### Which of the films with (110) faces has the desired electron affinity?

We search among 11 films with (110) faces for one whose electron affinity equals 3.41 eV to within 0.10 eV. Each candidate is calculated in turn, using HSE06@PBE in GPAW 26.7.0. Before these calculations, the crystal structures had been relaxed with a different method, namely PBEsol. The band gap of every candidate is already known from earlier calculations, as the following table shows.

| candidate | crystal structure | film | band gap (eV) |
|---|---|---|---|
| SiC(110) | zinc blende | 4.6 Å, H-capped | 3.7 |
| NaSi2N3(110) | Cmc2_1 | 9.5 Å | 4.3 |
| SiGe(110) | zinc blende | 17.7 Å, H-capped | 1.4 |
| Cs2PtH6(110) | Fm-3m | 12.5 Å | 4.7 |
| In2Si2O7(110) | C2/m | 10.4 Å | 4.2 |
| ZrGeTe4(110) | Cmc2_1 | 11.5 Å | 1.1 |
| Si(110) | C2/m | 6.5 Å, H-capped | 2.8 |
| Cs2HfCl6(110) | Fm-3m | 10.9 Å | 5.7 |
| CaGeN2(110) | I-42d | 7.7 Å | 3.2 |
| InSb(110) | – | 9 Å, Sb at the surface | 1.2 |
| Mg3Te2Se(110) | – | 12 Å, Se at the surface | 1.3 |

In earlier results for films with (110) faces, a larger band gap has mostly been accompanied by a smaller electron affinity. We use this trend to decide which of the candidates to examine.

Our first calculation is for Cs2HfCl6(110), and it returns an electron affinity of 2.45 eV.

Because the last value is too low, the next candidate should have a smaller band gap. NaSi2N3(110), at 4.3 eV, is chosen and yields 1.08 eV.

NaSi2N3(110) brings the value further from the target, contrary to the guide. The band gap is therefore not all that counts, and the search continues. Since the value lies below the target, we turn to a crystal with a smaller band gap, namely ZrGeTe4(110) with 1.1 eV, and obtain 3.86 eV.

A linear estimate from the last two results places the target at a band gap of roughly 1.6 eV. Among those left, SiGe(110), with 1.4 eV, is nearest, and its result is 3.34 eV.

This is within the tolerance around the target of 3.41 eV, so the crystal sought has been found.